We look for the biaxial strain in its plane at which the band gap of HfSeS (single layer) equals 1.69 eV, allowing a tolerance of 0.02 eV. The answer comes from calculations with HSE06@PBE in GPAW. Before these calculations, the structures had been relaxed with another method, PBEsol. Keep in mind that runs exist only for -1, -0.5, 0, +0.5 and +1 %, so the answer must be one of these settings.

The search starts at +0.5 %, and the value there is 1.61 eV. Since the result is too low and a single run gives no direction, the next calculation is at -0.5 %. The result is 1.45 eV. Drawing a straight line through the last two points gives about +1.00 % for the target. The nearest setting we can use is +1 %. It gives 1.68 eV. This is close enough to 1.69 eV to stop, after three runs in total.